# The biaxial strain in the (0001) plane that gives Hf2Ta3C5 (R-3m) a chosen density

At which biaxial strain in the (0001) plane does the density of Hf2Ta3C5 (R-3m) reach 13.81 g/cm³? A deviation of 0.04 g/cm³ is allowed. The runs use PBEsol in the unnamed code. The settings at which a calculation may be performed are restricted to -2, -1, 0, +1 and +2 %.

The first result is 13.98 g/cm³. It comes from the run at 0 %. So far the result was too high. It is known that stretching a crystal usually lowers its density. That pointed to +2 % as the next setting. The run gave 13.61 g/cm³. A linear estimate from the last two runs points to about +0.9 %. The run at +1 % is the nearest possible. Its value is 13.79 g/cm³. The value is close enough to the target. No further runs are needed.